The question addressed is at which pressure the mean nearest-neighbour distance of Ti3Cu5IrW (Amm2) comes to 2.527 Å, within 0.002 Å. It is answered with PBEsol calculations in Quantum ESPRESSO 7.5. Runs are restricted to 0, 2, 4, 6 and 8 GPa.

A value of 2.560 Å results from the initial run at 0 GPa.
Because pressure usually brings the atoms closer together, and the value so far is too high, the search was moved to 2 GPa. A value of 2.552 Å was found.
A straight-line estimate through the last two points gives about 8.2 GPa. The nearest available setting is 8 GPa, and it yields 2.526 Å.
This is within the tolerance, and the search ends after three runs.

The runs are summarized in the following table in order of execution.

```
pressure (GPa)  mean nearest-neighbour distance (Å)
0                                             2.560
2                                             2.552
8                                             2.526
```